# Target density of TaNb3N4 (P-6m2): scan over strain along [11-20] under uniaxial stress

Calculations with PET-MAD-S 1.6 in UPET were run for TaNb3N4 (P-6m2) to find the strain along [11-20] under uniaxial stress giving a density of 10.127 g/cm³, within 0.009 g/cm³. The available settings were -1.6, -0.8, 0, +0.8 and +1.6 %, and no runs were made at other values.

We started at 0 %, which gave 10.030 g/cm³. The value at that point was too low. Since stretching a crystal usually lowers its density, the next run used −0.8 %, which gave 10.079 g/cm³.

Drawing a straight line through the last two results gave about −1.58 % for the target. The run at −1.6 %, the nearest possible setting, gave 10.127 g/cm³. The value fell within the tolerance around the target of 10.127 g/cm³, which ended the search.